Screening crystals of space group I-4 by formation energy

The question is which of 15 crystals of space group I-4 has a formation energy of -0.26 eV/atom, within 0.06 eV/atom. We calculate the formation energy one candidate at a time, with r2SCAN in the unnamed code. From earlier calculations we already know the mean nearest-neighbour distance of every candidate. They are collected here.

```
candidate,mean nearest-neighbour distance (Å)
AlAgSiS4,2.21
ZnCu2SiSe4,2.35
MgZnGe2As4,2.46
CaAlGaSe4,2.47
MgCdPb2As4,2.65
NaGaSnS4,2.37
MgCdPb2P4,2.57
ZnAu2SiSe4,2.40
Ga2CuAgSe4,2.45
Ba2SiGeN4,2.03
ZnCu2GeSe4,2.41
Zn2SiGeP4,2.29
MgCdPb2N4,2.14
YScV2O8,1.82
NaCuRe2O8,1.80
```

We are guided by earlier results for crystals of space group I-4, in which those with a larger mean nearest-neighbour distance mostly show a higher formation energy.

Our first choice is Ba2SiGeN4. The result is -0.93 eV/atom. Since the value is too low, we pick a candidate with a larger mean nearest-neighbour distance. That is AlAgSiS4, at 2.21 Å, which yields -0.86 eV/atom. Too low. The next candidate, ZnAu2SiSe4, has a larger mean nearest-neighbour distance of 2.40 Å and gives -0.30 eV/atom. That matches the target of -0.26 eV/atom, so this crystal is the one sought.